## BaNaZrBiO6 (F-43m): choice of biaxial strain in the (001) plane for a target strain normal to the plane

For BaNaZrBiO6 (F-43m), the biaxial strain in the (001) plane is varied until the strain normal to the plane comes within 0.10 % of 0.87 %. All runs use PBE in VASP. The choice of setting is limited to -2.4, -1.2, +1.2 and +2.4 %.

The first run, at -2.4 %, gives 1.20 %. The last result was too high. The choice of the next setting follows from the fact that a crystal that is stretched in a plane usually gets thinner across it. That setting is +1.2 %. It yields -0.52 %.

A straight line through the last two runs reaches the target at about -1.7 %. The nearest available setting is -1.2 %. It gives 0.57 %. The search ends without a match. The target of 0.87 % falls between the results for the neighbouring settings -2.4 % and -1.2 %. Neither result is within the tolerance. The best is -1.2 %, with 0.57 %. A straight line between them would reach the target at about -1.8 %.